At which share of Co replaced by Ir does the lattice parameter a of MnCoGe2 (P6/mmm) come to 4.965 Å, within 0.020 Å? This is answered with calculations using PBEsol in the unnamed plane-wave code. The choice is limited to 0, 33.3, 66.7 and 100 %, because runs were possible only at these settings.

At 66.7 %, the first calculation gives 5.188 Å.

This is too high, and one run does not show which way to go, so a second run is made at 100 %. It gives 5.270 Å.

The last step led away from the target. Switching to the other side at 33.3 % gives 5.050 Å.

The last two runs give a linear estimate of about 8 %. The nearest setting to this is 0 %, where the result is 4.961 Å.

The difference from the target is within the tolerance, and the search was complete after four runs.

The complete set of runs, in the order in which they were made, is shown in the table below.

```
share replaced (%),a (Å)
66.7,5.188
100,5.270
33.3,5.050
0,4.961
```